The question is at which strain along [0001] under uniaxial stress the volume per atom of WMoN2 (P-3m1) comes to 10.068 Å³, within 0.010 Å³. It was answered by calculations with PBE using CP2K. Runs are restricted to the settings -3.6, -2.4, -1.2 and 0 %.

The search was begun at 0 %, where 10.147 Å³ was obtained. The result up to this point was too high. This, together with the fact that stretching a crystal usually gives it more volume, led to −2.4 % being calculated next, and 10.046 Å³ was obtained.

Since the target falls between the values obtained at −2.4 % and 0 %, the next run was placed at −1.2 %, giving 10.098 Å³. Between −2.4 % and −1.2 %, two neighbouring settings, the target of 10.068 Å³ is passed, but neither result lies within the tolerance. The nearer one belongs to −2.4 % and amounts to 10.046 Å³. On a straight line between the two, the target would be reached at about −1.9 %.